### Effect of biaxial strain in the (001) plane on the minimum direct gap of TaNb2VO10 (P-4)

The biaxial strain in the (001) plane is varied until the calculated minimum direct gap of TaNb2VO10 (P-4) comes within 0.01 eV of 2.42 eV. All runs use PBE in CP2K. These calculations used structures relaxed in advance with PBEsol. The setting can take only the values -3.6, -2.4, -1.2 and 0 %, and no others are available for calculation.

The search begins at 0 %, where the result is 2.16 eV. The value from the first run was too low, and that run already used an extreme setting. So the search can only go one way. −1.2 % comes next and gives 2.25 eV. A straight line through the last two runs reaches the target at about −3.5 %. The nearest available setting, −3.6 %, gives 2.42 eV. This result lies within the tolerance, and the search ended.